Volume per atom of Zr2WMo3N6 (P3m1) as a function of biaxial strain in the (11-20) plane

For Zr2WMo3N6 (P3m1), the biaxial strain in the (11-20) plane is adjusted until the calculated volume per atom lies within 0.1 Å³ of 10.8 Å³. All runs use PBEsol in VASP 6.6.1. Runs can be performed at -2, -1, 0, +1 and +2 %, and at no other setting.

Run 1: at 0 %, result 10.5 Å³. The current result is too low, and stretching a crystal usually gives it more volume. The search therefore moves to +2 %. Result: 10.8 Å³. The result lies within the tolerance, so the search ends here.